### Finding the thickness of a film with (001) faces at which BaSi (Cmcm) reaches a target surface energy

Question: what thickness of a film with (001) faces gives BaSi (Cmcm) a surface energy of 0.486 J/m², within 0.004 J/m²? The runs below use PBE as implemented in GPAW. The settings I can compute are limited to 6.2, 8.3, 10.4 and 12.5 Å.

My first run is at 6.2 Å. It gives 0.567 J/m². My first run used the setting at one end of the range, and its result came out too high. That leaves only settings on one side, so I ran 8.3 Å next, which gives 0.542 J/m².

That moved toward the target without reaching it. The next run is further on, at 10.4 Å, and gives 0.518 J/m². The last step went the right way but not far enough, so I go on to 12.5 Å. It gives 0.484 J/m². It matches the target of 0.486 J/m² within the tolerance. Search complete.